The target for SrZn2P2 (P-3m1) is a band gap of 0.641 eV, within 0.008 eV. The setting to find is the pressure, and PBEsol calculations in VASP are used for it. Only a fixed set of settings can be run here: 0, 3, 6 and 12 GPa.

We start at 0 GPa and get 0.700 eV. We started at the end of the range, and the result came out too high. That leaves settings on one side only. Next is 6 GPa, which gives 0.620 eV. The target is crossed somewhere between 0 GPa and 6 GPa, so we try 3 GPa. The result is 0.659 eV. This search comes up empty. The results for 3 GPa and 6 GPa, which are next to each other, bracket 0.641 eV, but neither is within the tolerance. 3 GPa gets closest, at 0.659 eV. A straight line between them crosses the target at roughly 4.4 GPa.

All runs described above, in the order they were made:

\begin{tabular}{lr}
\hline
pressure (GPa) & band gap (eV) \\
\hline
0 & 0.700 \\
6 & 0.620 \\
3 & 0.659 \\
\hline
\end{tabular}